# Finding the biaxial strain in the (001) plane that gives Ge3SnO8 (C2/m) a chosen band gap

We look for the biaxial strain in the (001) plane that brings the band gap of Ge3SnO8 (C2/m) to 3.246 eV, allowing a tolerance of 0.020 eV. The calculations use PBE0@PBE in GPAW. The geometries used here come from an earlier relaxation with PBE. Calculations are available only at -1, -0.5, 0, +0.5 and +1 %, so the answer has to be one of these settings.

We begin at 0 % and obtain 3.342 eV. Too high so far. Since one run alone does not show which way to go, a second one follows at +1 %, yielding 3.161 eV. Drawing a straight line through the last two results, we expect the target near +0.53 %. We therefore run at +0.5 %, the closest available setting, and obtain 3.257 eV. This lies within the tolerance, so 3.246 eV counts as reached after three runs in total.

The runs described above are listed below in the order in which they were carried out.

| strain (%) | band gap (eV) |
|---|---|
| 0 | 3.342 |
| 1 | 3.161 |
| 0.5 | 3.257 |